The aim here is to find the biaxial strain in the (0001) plane at which the density of ZrSi (NiAs type) equals 4.922 g/cm³ to within 0.009 g/cm³. The calculations use PBEsol as implemented in Quantum ESPRESSO. Calculations are available only at -1.6, -0.8, 0, +0.8 and +1.6 %.

The initial run is made at 0 % and gives 4.940 g/cm³.
So far the value is too high. It is known that stretching a crystal usually lowers its density. The next run accordingly used +0.8 % and obtained 4.894 g/cm³.
The search ends without a suitable setting. The target 4.922 g/cm³ lies between the results for the neighbouring settings 0 % and +0.8 %, but neither falls within the tolerance. The closest is 0 %, with 4.940 g/cm³, and a straight line between the two results reaches the target at about +0.31 %.